We search for the biaxial strain in the (010) plane that sets the strain normal to the plane of W3MoSi8 (P2/m) to 1.0 % within 0.1 %. Each run uses r2SCAN in GPAW. Calculations are available only at -3, -1.5, +1.5 and +3 %.

We begin with +1.5 %, which gives -0.5 %.
The result to date is too low. The next step follows from the fact that a crystal that is stretched in a plane usually gets thinner across it. Setting -1.5 % gives 0.5 %.
A linear estimate from the last two runs points to about -3.0 %. We run the closest available setting, -3 %. This yields 1.0 %.
It matches 1.0 % within the tolerance. The search ends after three runs.